Out of 13 crystals that contain aluminium, which one comes to a formation energy of −1.6528 eV/atom, within 0.0600 eV/atom? We check the candidates one after another with LDA in CP2K. Earlier calculations already give the mean nearest-neighbour distance of each candidate, as listed below.

```
candidate             mean nearest-neighbour distance (Å)
AlBiSb2Te6 (R3m)                                    2.959
AlGa4Sb5 (R3m)                                      2.624
AlIn7Te2Se3S3 (P3m1)                                2.603
Sc2Al2GaN5 (R-3m)                                   2.097
AlGaIn2As2P2 (Cmm2)                                 2.432
Al2GaNi2 (P3m1)                                     2.383
AlGaInAs3 (Cm)                                      2.460
AlCuS2 (Amm2)                                       2.317
TiAl3 (Cu3Au type)                                  2.756
Al4SbAsP2 (Pmm2)                                    2.415
AlGa3In2P6 (Cm)                                     2.397
TiAlN2 (P4/mmm)                                     2.045
GaAlSb2 (P3m1)                                      2.629
```

Past results for crystals that contain aluminium point the way, since a larger mean nearest-neighbour distance in these crystals has mostly come with a higher formation energy.

The search begins with Al4SbAsP2, giving −0.4502 eV/atom. The result is above the target, so we turn to a crystal with a smaller mean nearest-neighbour distance, namely TiAlN2 (2.045 Å), which gives −1.8014 eV/atom. The last two results, joined by a straight line, reach the target at a mean nearest-neighbour distance of about 2.086 Å. Among the remaining crystals, Sc2Al2GaN5 is nearest with 2.097 Å, giving −1.6369 eV/atom. That matches the target of −1.6528 eV/atom, so this crystal is the one the search was after.